Search for the pressure that gives Ti2MnOs (Heusler) the wanted change in volume per atom

Calculations with PBE (unnamed code) were used to establish which pressure brings the change in volume per atom of Ti2MnOs (Heusler) to -2.7 %, with a tolerance of 0.1 %. Only the settings 1.5, 3, 4.5 and 6 GPa were accessible in the calculations.

Starting at 3 GPa, the calculation yields -1.4 %. A second run at 1.5 GPa is needed, since the first value lies above the target and says nothing about the direction. It returns -0.7 %.

A linear estimate from the last two points puts the target near 5.8 GPa, so the next run is at 6 GPa, the closest available setting. It yields -2.7 %. That is close enough to -2.7 %, and the search concludes after three runs.

In the table that follows, each run mentioned above appears in the order in which it was performed.

```
pressure (GPa)	change in volume (%)
3	-1.4
1.5	-0.7
6	-2.7
```